At which strain along [010] under uniaxial stress does the volume per atom of BaBiO3 (C2/m) come to 17.095 Å³, within 0.008 Å³? We answer this with PBE calculations in the unnamed plane-wave code. We can only run the calculation at -1, -0.5, 0, +0.5 and +1 %.

At 0 %, the first run gives 17.055 Å³.

With the value too low at this point, the physics helps: stretching a crystal usually gives it more volume. Following that, the next setting is +0.5 %, which gave 17.095 Å³.

With that, the result is within the tolerance and the search is done.